**Screening films that contain silicon by ionisation energy**

Among 13 films that contain silicon, one with an ionisation energy of 4.74 eV is sought, within 0.08 eV. The candidates are calculated one by one with r2SCAN in VASP 6.6.1. Geometries were taken from a PBE relaxation done beforehand.

Previously calculated values of the band gap are shown below. Each row is one candidate.

```
candidate       crystal structure                     film  band gap (eV)
Si3Ge(001)                   C2/m         13.4 Å, H-capped          1.222
GeSiC2(110)                 I-42d         11.1 Å, H-capped          2.375
Si4SeO7(110)                    –  12 Å, Se at the surface          3.125
Si2C(100)                    Imm2                    9.7 Å          0.663
Si2GeSn(11-20)               P3m1          6.2 Å, H-capped          2.244
MgSiSb2(010)               Pna2_1                   13.5 Å          0.970
Si2CN4(100)                  Aea2                   13.8 Å          4.227
Si5Te2S8(110)                   –  10 Å, Te at the surface          1.883
Si3Sn(11-20)                 P3m1          8.1 Å, H-capped          1.767
K2SiF6(110)                 Fm-3m                    8.8 Å          7.712
WSiC2(11-20)                  R3m                    6.2 Å          0.164
ZnSiN2(11-20)                 R3m                    9.3 Å          1.451
SiGe(0001)                   R-3m         12.9 Å, H-capped          1.248
```

For films that contain silicon, earlier data link band gap and ionisation energy. A larger band gap mostly comes with a higher ionisation energy. The search follows this link.

First, GeSiC2(110) is calculated. It gives 4.97 eV. This lies above the target. Next is Si5Te2S8(110), whose band gap is smaller, at 1.883 eV. Its result is 6.04 eV. The result for Si5Te2S8(110) moved away from the target, against the rule of thumb. So the band gap is not all that counts. The search goes on. A smaller band gap should lower the result. Candidate WSiC2(11-20) (0.164 eV) gives 4.74 eV. This crystal meets the target. No further candidates were checked.